**Adjusting share of S replaced by Se to reach a target lattice parameter c in AlAgS2 (P3m1)**

Using PET-MAD-S 1.6 in UPET, runs on AlAgS2 (P3m1) are made at several values of share of S replaced by Se until the lattice parameter c comes to 6.8520 Å, within 0.0040 Å. No settings other than 0, 5.56, 12.5 and 25 % could be computed in this series.

Starting at 12.5 %, the calculation yielded 6.8750 Å.

As the value is too high and the direction is not yet known, a second point was calculated at 0 %. The result was 6.8353 Å.

The last two results, joined by a straight line, indicate roughly 5.3 %. At 5.56 %, the closest setting, the result was 6.8548 Å.

This result falls within the accepted tolerance around the target of 6.8520 Å. No further setting was tested.

For reference, all runs are collected in the following table in chronological order.

| share replaced (%) | c (Å) |
|---|---|
| 12.5 | 6.8750 |
| 0 | 6.8353 |
| 5.56 | 6.8548 |